### Selection of a crystal from lead-doped crystals by its substitution energy

Which of 10 lead-doped crystals has a substitution energy of 7.598 eV, within 0.080 eV? The substitution energy is calculated for one candidate at a time, with PBEsol in VASP. Listed below, for each candidate, is the distance to the site's neighbours as obtained in earlier calculations.

```
candidate,crystal structure,defect,mean distance to neighbours (Å)
AlGaSbAs,Pmm2,"Pb-doped, cell of 32 atoms",2.830
Mo,bcc,"Pb-doped, cell of 32 atoms",2.816
MgAl4,P-1,"Pb-doped, cell of 35 atoms",3.024
GaAlAs2,P3m1,"Pb-doped, cell of 36 atoms",2.751
GeSb2Te3Se,–,"Pb-doped, sheet, cell of 28 atoms",3.137
VOF,R-3m,"Pb-doped, cell of 24 atoms",2.475
CaCuP,P6_3/mmc,"Pb-doped, cell of 24 atoms",2.630
ZrHfCN,R3m,"Pb-doped, cell of 28 atoms",2.472
Al2InAs3,P3m1,"Pb-doped, −1% biaxial strain in the (0001) plane, cell of 24 atoms",2.737
Al3In,I4/mmm,"Pb-doped, cell of 32 atoms",3.115
```

For lead-doped crystals, earlier results indicate that the substitution energy mostly falls as the distance to the site's neighbours rises. Candidates were therefore chosen on this basis.

1. First, Pb-doped MgAl4 is calculated, giving a substitution energy of 0.843 eV.
2. With the result too low, Pb-doped VOF is taken next, as its distance to the site's neighbours of 2.475 Å is smaller. It gives 2.428 eV.
3. Since the value is too low, a candidate with a smaller distance to the site's neighbours is chosen. Pb-doped ZrHfCN (2.472 Å) gives 7.555 eV.

The target of 7.598 eV is matched within the tolerance by this crystal, and the search was closed after three runs.